# Finding the pressure that gives MnGe (P2_13) the right density

The question is which pressure gives MnGe (P2_13) a density of 8.72 g/cm³, within a tolerance of 0.02 g/cm³. Each step is a calculation with PBEsol, carried out in the unnamed plane-wave code. Runs are available at 0, 0.3, 0.7, 1.5, 3 and 5 GPa and at no other settings.

The first run, at 0 GPa, gives 8.27 g/cm³.

It is known that pressure raises the density. Since the value found so far is too low, the search shifts accordingly to 0.3 GPa, where the result is 8.29 g/cm³.

The last step went the right way but not far enough, so the next run goes further, to 0.7 GPa. It gives 8.32 g/cm³.

A linear estimate from the last two runs points to roughly 6.03 GPa, so the next run uses the nearest available setting, 5 GPa, and yields 8.71 g/cm³.

This is within the tolerance of the target value, so no further runs are needed.